## Matching a target shear modulus among crystals of space group Fd-3m that contain oxygen

The question is which of 8 crystals of space group Fd-3m that contain oxygen has a shear modulus of 48 GPa, to within 2 GPa. We answer it with PBE calculations in VASP, one candidate at a time. Earlier calculations provide the formation energy for every candidate, as the following table shows.

```
candidate	formation energy (eV/atom)
SnO2	-1.21
GeO2	-1.49
Ta2Zn2O7	-2.17
V2Pb2O7	-1.80
Ga2Ge2O7	-1.51
Sr2Ta2O7	-3.02
Ba2Ta2O7	-2.92
SiO2	-2.80
```

In earlier results for crystals of space group Fd-3m that contain oxygen, the shear modulus is mostly lower where the formation energy is higher. This guides which candidate we examine next.

1. For SiO2, the first candidate, we obtain a shear modulus of 53 GPa.
2. To bring the value down, we select Ta2Zn2O7, whose formation energy of -2.17 eV/atom is higher, and obtain 73 GPa.
3. The calculation for Ta2Zn2O7 runs against the rule of thumb and moves away from the target, so factors besides formation energy play a role. We continue. To bring the value down, we select Ga2Ge2O7, whose formation energy of -1.51 eV/atom is higher, and obtain 49 GPa.

The result identifies this crystal as the one sought.